Finding the biaxial strain in the (110) plane that gives Al2CdS4 (I-4) a target volume per atom

The question is at which biaxial strain in the (110) plane the volume per atom of Al2CdS4 (I-4) reaches 22.473 Å³, within 0.040 Å³. This is answered by calculations with rev-vdW-DF2 in CP2K. Runs can only be performed at the following settings: -1, 0, +1 and +2 %.

The first run, at +2 %, gives 23.064 Å³.

The value so far is too high. Since stretching a crystal usually gives it more volume, the next run uses 0 %, which gives 22.458 Å³. That lies within the tolerance, and no further runs were needed.